I want to know at what biaxial strain in the (010) plane the mean nearest-neighbour distance of RuWO4 (Cmmm) comes to 1.9394 Å, within 0.0020 Å, and I determine this from PBEsol calculations run in VASP. Only the following settings can be run: -2, -1, 0, +1 and +2 %.

The first run, at 0 %, gives 1.9590 Å. Status: the value is too high. From physics, stretching a crystal usually moves its atoms apart. I therefore ran −1 % next, which returned 1.9504 Å. From the last two runs, a linear estimate points to about −2.3 %, so I chose −2 % as the nearest available setting. It gives 1.9385 Å. This value is acceptable, and I stopped the search.